A chosen minimum direct gap for Li4TiCO6 (C2), reached by varying the biaxial strain in the (001) plane

We look for the biaxial strain in the (001) plane that brings the minimum direct gap of Li4TiCO6 (C2) to 4.895 eV (tolerance 0.004 eV), calculating with r2SCAN in VASP. The choice is limited to -3, -2, -1 and 0 %. Settings in between can't be run.

The first run, at 0 %, gives 4.705 eV.

Too low on the first run, at the edge of the range. Only one direction is left to search. With -1 %, the result is 4.797 eV.

Drawing a straight line through the last two results gives roughly -2.1 %. The nearest setting we can use is -2 %, and it gives 4.893 eV.

That matches 4.895 eV within the tolerance, so no more runs are needed.